The question is which of 16 crystals that contain boron reaches an elastic constant C33 of 528.3 GPa, within 20.0 GPa. Candidates are calculated one after another using LDA in VASP. The candidates, with mean nearest-neighbour distance as known from earlier calculations:

<table>
<tr><th>candidate</th><th>structure</th><th>mean nearest-neighbour distance (Å)</th></tr>
<tr><td>AlBN2</td><td>R3m</td><td>1.64</td></tr>
<tr><td>B3SbAsP</td><td>P3m1</td><td>2.02</td></tr>
<tr><td>LiBSe2</td><td>P3m1</td><td>2.08</td></tr>
<tr><td>KNa2BN2</td><td>I4/mmm</td><td>1.95</td></tr>
<tr><td>B6Sb5P</td><td>P3m1</td><td>2.17</td></tr>
<tr><td>Al3BSb4</td><td>P-4m2</td><td>2.53</td></tr>
<tr><td>B6Sb5As</td><td>P3m1</td><td>2.20</td></tr>
<tr><td>AlBP2</td><td>R3m</td><td>2.07</td></tr>
<tr><td>B2PN</td><td>P-4m2</td><td>1.72</td></tr>
<tr><td>GaB2PN2</td><td>I-4m2</td><td>1.76</td></tr>
<tr><td>NbB2</td><td>P6/mmm</td><td>1.99</td></tr>
<tr><td>B2PN</td><td>R3m</td><td>1.67</td></tr>
<tr><td>GaBSb2</td><td>P3m1</td><td>2.36</td></tr>
<tr><td>AlB2</td><td>P6/mmm</td><td>1.93</td></tr>
<tr><td>TaNbB2O8</td><td>I-4m2</td><td>1.55</td></tr>
<tr><td>BP</td><td>wurtzite</td><td>1.94</td></tr>
</table>

Guide for the choice: in earlier results for crystals that contain boron, mean nearest-neighbour distance and elastic constant C33 mostly move in opposite directions, a larger mean nearest-neighbour distance with a lower elastic constant C33.

1. First candidate: Al3BSb4, with an elastic constant C33 of 106.9 GPa.
2. Since the value is too low, KNa2BN2 is tried next for its smaller mean nearest-neighbour distance of 1.95 Å. It gives 92.1 GPa.
3. The result for KNa2BN2 moved away from the target, against the rule of thumb, so the mean nearest-neighbour distance is not all that counts. The search goes on. To raise the result, the next crystal has a smaller mean nearest-neighbour distance: AlBN2, at 1.64 Å. Its calculation gives 701.4 GPa.
4. A straight line through the last two results puts the target at a mean nearest-neighbour distance of about 1.73 Å. Of those left, B2PN (P-4m2) comes nearest (1.72 Å) and gives 524.0 GPa.

The search ends here, with this crystal as the answer.